### Finding the biaxial strain in the (001) plane that gives WO3 (P4/nmm) a desired density

To find out which biaxial strain in the (001) plane gives WO3 (P4/nmm) a density of 6.88 g/cm³, within 0.01 g/cm³, we carry out a series of LDA calculations in VASP 6.6.1. Calculations are available only at the following settings: -1.6, -0.8, 0, +0.8 and +1.6 %.

At 0 %, the first run gives 7.03 g/cm³.

With the result too high, we can rely on a simple physical fact: stretching a crystal usually lowers its density. The setting that this suggests next is +0.8 %, and it gives 6.96 g/cm³.

A straight line through the last two runs reaches the target at about +1.71 %. The nearest available setting is +1.6 %, which gives 6.89 g/cm³.

With that, the target is met within the tolerance, and the search ends.